For BaMoO4 (I4_1/a), we searched for the biaxial strain in the (001) plane that brings the minimum direct gap to 4.550 eV, allowing a deviation of 0.008 eV, using r2SCAN as implemented in VASP 6.6.1. Runs are available at -3, -1.5, 0, +1.5 and +3 % and at no other settings.

A first run at 0 % returns 4.462 eV. The value lies below the target. With only one point we cannot tell the direction, so we tried +3 % next and obtained 4.403 eV. From a straight line through the last pair of results, the target should be reached near -4.5 %. The nearest setting available to us is -3 %, and it yields 4.554 eV. That result lies within the tolerance, and no further runs were needed. The search took three runs in total.